Target: a phonon-limited electron mobility at 300 K of 719.4 cm²/(V s) ± 3.0 cm²/(V s) for SiC (P3m1), by adjusting the biaxial strain in the (0001) plane. Calculations: PBEsol, Quantum ESPRESSO 7.5. The mobility also draws on other calculations: HSE06 bands from VASP, and GGA electron–phonon couplings from Quantum ESPRESSO. The calculations can be run at -1.5, -0.75, 0, +0.75 and +1.5 % and at no other settings.

Starting at 0 %, the result is 736.1 cm²/(V s). The result lies above the target. To find the direction, a second run at +1.5 % follows, giving 693.9 cm²/(V s). The last two runs, joined by a straight line, point to about +0.59 %. The closest setting we can use is +0.75 %, giving 719.9 cm²/(V s). This meets the target of 719.4 cm²/(V s) within tolerance, and the search ends after three runs in total.